Shear strain between [001] and [110] required for a target minimum direct gap in MgTe (zinc blende)

The aim is to find the shear strain between [001] and [110] at which MgTe (zinc blende) has a minimum direct gap of 5.446 eV, to within 0.010 eV. Calculations were performed with r2SCAN50 using VASP. The crystal structures were relaxed beforehand with r2SCAN. The search is restricted to the computed settings, namely 0, +2.25, +4.5 and +6.75 %.

A first calculation at 0 % gives 5.525 eV. The search began at the end of the range of settings. That result exceeded the target, which leaves settings in only one direction. Accordingly, +2.25 % followed, with a result of 5.446 eV. With this result the target of 5.446 eV is met within the tolerance, and the search ends.